Which pressure puts the band gap of Mg2ZnO3 (Pmmm) at 4.35 eV, allowing 0.01 eV either way? Runs with mBJ in VASP provide the answer. A separate method, PBEsol, was used to relax the structures first. The calculations could be run only at 0, 1.5, 3, 4.5 and 6 GPa.

The first run, at 0 GPa, gives 4.26 eV. Starting at one end of the range gave a value below the target. The search can now only go in one direction. It continues with 1.5 GPa. The result there is 4.31 eV. Drawing a straight line through the last two results points to about 2.7 GPa. The closest setting we can use is 3 GPa. It gives 4.35 eV. It lies within the tolerance of the target. No further run is needed.

The runs are gathered in the table that follows. Their order matches the order in which they were made.

```
pressure (GPa)  band gap (eV)
0                        4.26
1.5                      4.31
3                        4.35
```